The task is to find, among 9 crystals of space group Imm2 that contain sulfur, one whose band gap equals 1.242 eV within 0.070 eV. Each candidate is calculated in turn with Quantum ESPRESSO 7.5 at the PBEsol level.

For each candidate, the mean atomic mass is available in advance, as shown below.

```
candidate   mean atomic mass (u)
Zn5Te2Se2S                  77.2
Zn7Se6S                     68.8
MgZn2Se2S                   57.5
Cu2SiSeS2                   49.7
Sn5TeSe2S2                  94.3
CsInP2S6                    50.2
AlW2Mo2S8                   64.8
Mg7SeS6                     31.5
Hg7SeS6                    119.7
```

The choice is guided by earlier results for crystals of space group Imm2 that contain sulfur, in which the band gap is mostly smaller where the mean atomic mass is higher. The first crystal calculated is CsInP2S6, with a band gap of 1.340 eV. Since the result is too high, a higher mean atomic mass is required. The candidate MgZn2Se2S (57.5 u) gives 1.692 eV. Contrary to the rule of thumb, the result for MgZn2Se2S moved away from the target. The mean atomic mass is therefore not a sufficient guide, and the search is continued. As the value lies above the target, Zn7Se6S is selected, having a higher mean atomic mass of 68.8 u. It gives 1.273 eV. This crystal is accordingly taken as the one that was looked for, and no further crystals are examined.